Searching over the pressure for a chosen lattice parameter a of MnO2 (P4_2nm)

At what pressure does MnO2 (P4_2nm) get a lattice parameter a of 4.3288 Å, within 0.0040 Å? Calculations with r2SCAN in the unnamed code answer that. The available runs are at 0, 4, 8 and 12 GPa, and computing at any other setting was not possible.

First try: 0 GPa, which gives 4.3887 Å. So far the result is too high, and pressure usually shortens the lattice parameters. That points to 4 GPa, and running it gave 4.3640 Å.

A straight line through the last two runs reaches the target at about 9.7 GPa. The nearest available setting is 8 GPa, which gives 4.3413 Å. The last two results, joined by a straight line, hit the target at roughly 10.2 GPa. So next is 12 GPa, giving 4.3201 Å. No setting hits the target. The target of 4.3288 Å lies between the results for 8 GPa and 12 GPa, two neighbouring settings, but neither is within tolerance. The closest is 12 GPa at 4.3201 Å, and a straight line between the two results reaches the target at about 10.4 GPa.